## Reaching a set mean nearest-neighbour distance in Cu4SiSnO8 (P2/m) by changing the biaxial strain in the (001) plane

The question is at which biaxial strain in the (001) plane the mean nearest-neighbour distance of Cu4SiSnO8 (P2/m) reaches 1.9269 Å, within 0.0010 Å. We answer it with PET-OMat-S calculations in UPET 0.3.1. Any run has to use one of -3, -1.5, 0, +1.5 and +3 %. Settings in between are not available.

At +1.5 % the result is 1.9209 Å. So far the result is too low. The physics helps here: stretching a crystal usually moves its atoms apart. Following that, we run +3 % and obtain 1.9263 Å. This is close enough to 1.9269 Å, within the tolerance. The search ends after two runs.